Here I looked for the share of Ga replaced by Al that gives Ga2In2SeS3 (single layer) a lattice parameter b of 6.550 Å, allowing a deviation of 0.001 Å. All runs used r2SCAN in VASP 6.6.1. One thing to be aware of is that the setting cannot be varied freely. Runs are possible at 0, 25, 50, 75 and 100 % and at no other values.

The first run, at 25 %, gives 6.541 Å. That is too low, and one run alone does not tell which way to go, so the second run is at 75 %. It gives 6.529 Å. This took the result further from the target. The next run is therefore on the other side, at 0 %, giving 6.550 Å. That is within the tolerance, so the search stops here.

So you can follow the steps, I have put all the runs in a table in the order they were made.

| share replaced (%) | b (Å) |
|---|---|
| 25 | 6.541 |
| 75 | 6.529 |
| 0 | 6.550 |